### Finding the biaxial strain in the (001) plane at which Ca2LaPC (P4mm) reaches a target strain normal to the plane

This search varies the biaxial strain in the (001) plane for Ca2LaPC (P4mm) until its strain normal to the plane comes within 0.20 % of 0.76 %. Each run uses r2SCAN in VASP. Runs are possible only at -1.5, -0.75, +0.75 and +1.5 %.

Starting at −1.5 %, the calculation returns 1.59 %.
Because a crystal that is stretched in a plane usually gets thinner across it, a value that is too high calls for a step toward −0.75 %. That run yields 0.80 %.
With this result inside the tolerance, the search ends. It takes two runs in all.